This example asks at which pressure the lattice parameter a of Al6AsP5 (P-4m2) equals 3.881 Å, to within 0.003 Å. We answer it by calculations in ABINIT with PBEsol. Calculations are available only at the following settings: 0, 1, 2, 3 and 4 GPa.

The search begins at 0 GPa, where the result is 3.896 Å. The value so far is too high. Since pressure usually shortens the lattice parameters, the next setting should lie on the side this indicates, so we try 1 GPa. It gives 3.881 Å. That is close enough to 3.881 Å, and the search stops after two runs.